We search 10 crystals that contain gallium for a volume per atom of 18.877 Å³, within 0.500 Å³, calculating one candidate at a time with LDA in the unnamed plane-wave code.

The mean atomic mass is known for each crystal, and we list it below:

```
candidate,mean atomic mass (u)
GaAlSb2 (R3m),85.1
ScAl3Ga2N6 (C2/m),29.1
GaAgO2 (P6_3/mmc),52.4
Ga5AsP2N2 (R3m),51.3
KNaGa3 (I4/mmm),54.3
GaAgSO (R3m),56.4
Ga2AsP (F-43m),61.3
GaAlAs2 (P-4m2),61.6
NaGaO2 (P3m1),31.2
GaS (R-3m),50.9
```

Among crystals that contain gallium, a higher mean atomic mass mostly goes with a larger volume per atom, judging by earlier results. That guides our choice here.

1. The first candidate is GaAlAs2, which gives 22.161 Å³.
2. That is too high, so we pick a crystal with a lower mean atomic mass: GaAgO2, at 52.4 u, which gives 11.492 Å³.
3. The linear estimate from our last two results points to a mean atomic mass of about 58.8 u. We take GaAgSO, nearest at 56.4 u, and get 13.629 Å³.
4. If we draw a straight line through the last two points, the target sits near a mean atomic mass of 66.2 u. The closest remaining candidate is Ga2AsP, at 61.3 u, and it gives 20.752 Å³.

Here the search comes up empty. The rule and the data so far tell us to look for a mean atomic mass between 56.4 u and 61.3 u. We go through the remaining candidates, and none of them lies there. Of all the results, the value for Ga2AsP, 20.752 Å³, comes nearest.